Which of 8 crystals of space group P3m1 has a longitudinal speed of sound of 6.2 km/s within 0.1 km/s is determined by PET-OMat-S calculations in UPET, one candidate at a time.

Known values of the mean atomic mass for the candidates:

| candidate | mean atomic mass (u) |
|---|---|
| MnFePd9Pt | 105 |
| ZnSiN2 | 30 |
| Cr4MoAs4C | 62 |
| Hf2NbCN2 | 82 |
| Ge4SnPb | 103 |
| Hg6Se5S | 136 |
| Al3NiPt | 67 |
| CdSnPbS3 | 89 |

For crystals of space group P3m1, earlier results show that a higher mean atomic mass mostly goes with a lower longitudinal speed of sound, and the choice of candidates follows this.

CdSnPbS3 comes first and gives 3.7 km/s. The value is below the target. A candidate with a lower mean atomic mass, Cr4MoAs4C at 62 u, gives 6.2 km/s. The result is within tolerance, and the search ends with this crystal after two runs.